The aim was to find, among 11 crystals that contain ruthenium, one whose maximum zone-centre phonon frequency without LO shift is 874.50 cm⁻¹ to within 20.00 cm⁻¹. I used SevenNet-l3i5 in SevenNet and calculated one candidate at a time.

Below, each candidate is listed with its known mean atomic mass.

| candidate | structure | mean atomic mass (u) |
|---|---|---|
| MnCoRu2Ge2 | P3m1 | 76.88 |
| MnRu5Sn6 | C2/m | 106.05 |
| La2AlRuO6 | R-3 | 50.19 |
| Ti2CuRu | P4/mmm | 65.09 |
| Cr6CoRuN2 | P4/mmm | 50.00 |
| Ba3TaRu2O9 | P4/mmm | 62.60 |
| AlNiRu2 | Heusler | 71.95 |
| CaRuSeO2 | P4/mmm | 50.42 |
| SrRu2PbO6 | Imm2 | 59.30 |
| Al4Co2RhRu | I4/mmm | 53.72 |
| Fe2NiRu | P2/m | 67.86 |

For crystals that contain ruthenium, earlier results indicate that a higher mean atomic mass mostly goes with a smaller value of maximum zone-centre phonon frequency without LO shift, and I chose the candidates with this in mind.

I started with AlNiRu2, which gives 274.47 cm⁻¹. The result lies below the target, so the next candidate was Cr6CoRuN2, with a lower mean atomic mass of 50.00 u. Its result is 875.07 cm⁻¹. So this is the crystal that the search was meant to find, reached after two runs.